To find which of 11 crystals of space group P3m1 reaches a Young's modulus of 175.64 GPa within 5.00 GPa, the candidates are calculated one by one with PET-OMAD-S+D3(BJ) in UPET 0.3.1. Earlier calculations give the mean nearest-neighbour distance of each candidate, as listed below.

| candidate | mean nearest-neighbour distance (Å) |
|---|---|
| Zn2Cd4Se3S3 | 2.453 |
| AlIn2AsP2 | 2.468 |
| TiSi3C4 | 1.888 |
| Sc2AlGaN4 | 1.961 |
| AlGaIn4P6 | 2.431 |
| Sc5In3N8 | 2.131 |
| AlGa2Sb3 | 2.617 |
| Zn3Te2Se | 2.514 |
| AlGa2As2P | 2.384 |
| In2SbP | 2.593 |
| ZnCdSe2 | 2.466 |

Within crystals of space group P3m1, earlier results show that the Young's modulus is mostly lower where the mean nearest-neighbour distance is larger. This tendency guides the selection.

The first candidate is AlGa2Sb3, with a Young's modulus of 69.02 GPa. Too low a result points to a smaller mean nearest-neighbour distance, and Sc5In3N8, at 2.131 Å, is calculated next, yielding 173.39 GPa. Here the tolerance is met, and this crystal is the one that was looked for.